We have 11 crystals of space group I4/mcm and want one whose mean nearest-neighbour distance is 2.88 Å, plus or minus 0.04 Å. One candidate at a time, we calculate it with PBE+D3(BJ) in CP2K 2026.2. For each candidate the mean atomic mass is already available, as listed below.

```
candidate  mean atomic mass (u)
KInTe2                    102.3
CdGeS2                     62.3
KAlTe2                     80.3
Ba5Ge3H                   100.6
Cd5Ge3H                    86.8
KAuF4                      52.0
Mg5Ge3H                    37.8
Ca5Ge3H                    46.6
RbPb2I5                   141.8
Sr5Ge3H                    73.0
AgAuF4                     63.5
```

The choice is guided by earlier results for crystals of space group I4/mcm, in which a higher mean atomic mass mostly came with a larger mean nearest-neighbour distance.

First we calculate RbPb2I5. The result is 3.29 Å.

The value is above the target, so we move to KInTe2, with its lower mean atomic mass of 102.3 u. It gives 3.05 Å.

A straight line through the last two results puts the target at a mean atomic mass of about 74.3 u. Of the crystals left, Sr5Ge3H comes nearest with 73.0 u, and it gives 2.71 Å.

A linear estimate from the last two results points to a mean atomic mass of roughly 87.7 u. So we take Cd5Ge3H, whose mean atomic mass is 86.8 u, and get 2.42 Å.

Against what the rule of thumb suggests, Cd5Ge3H takes us further from the target, which shows the mean atomic mass isn't the whole story. We're under the target, so the next candidate should have a higher mean atomic mass. Ba5Ge3H has 100.6 u, and it comes out at 2.84 Å.

This is close enough to the target of 2.88 Å, so the search can stop with this crystal.